### Which of the crystals of space group Cm has the wanted mean nearest-neighbour distance

Which of 15 crystals of space group Cm has a mean nearest-neighbour distance of 2.84 Å, within 0.03 Å? We calculate the mean nearest-neighbour distance for one candidate at a time with r2SCAN in the unnamed code. As a guide, here is the known mean atomic mass of every candidate.

| candidate | mean atomic mass (u) |
|---|---|
| SiSn11 | 111.2 |
| Y2ScInN4 | 49.2 |
| AlGa7N8 | 39.2 |
| ZrNbV4 | 64.6 |
| ZrHfTi2O8 | 41.1 |
| Zn2TeSe | 84.3 |
| Y2TiSiO7 | 33.3 |
| Al6As5P | 47.3 |
| AlGaInN3 | 42.3 |
| SiGe4Sn3 | 84.3 |
| Ta3Nb4VC8 | 66.3 |
| AlGaIn2Sb4 | 101.7 |
| Ga5BP6 | 45.4 |
| HgCdTe2 | 142.1 |
| Cd2Cu4Si2Te3Se5 | 82.1 |

Earlier results on crystals of space group Cm show mean atomic mass and mean nearest-neighbour distance rising together in most cases. So a higher mean atomic mass points to a larger mean nearest-neighbour distance. Starting with Y2ScInN4, we obtain 2.31 Å. The result falls short of the target, so a higher mean atomic mass is needed. AlGaIn2Sb4 has 101.7 u and gives 2.71 Å. A linear estimate from the last two points gives a mean atomic mass of about 118.8 u. Of those left, SiSn11 comes nearest, with 111.2 u. It gives 2.76 Å. This lies below the target. We move to a higher mean atomic mass and pick HgCdTe2 (142.1 u). It gives 2.84 Å. So HgCdTe2 is the answer, with 2.84 Å. In total, four runs were needed.